# Setting the density of ZrHf3N4 (Cmmm) by adjusting the biaxial strain in the (001) plane

Problem: find the biaxial strain in the (001) plane for which the density of ZrHf3N4 (Cmmm) is 12.49 g/cm³, within 0.02 g/cm³. Method: calculations with PBEsol, carried out in VASP 6.6.1. Only the settings -1.5, -0.75, 0, +0.75 and +1.5 % are available for the runs, so the answer has to be one of these.

A first run is made at 0 %, and it gives 12.38 g/cm³. The value so far is too low. Since stretching a crystal usually lowers its density, the next setting to try is -0.75 %, which gives 12.50 g/cm³. This is within the tolerance of the target, so the search ends here.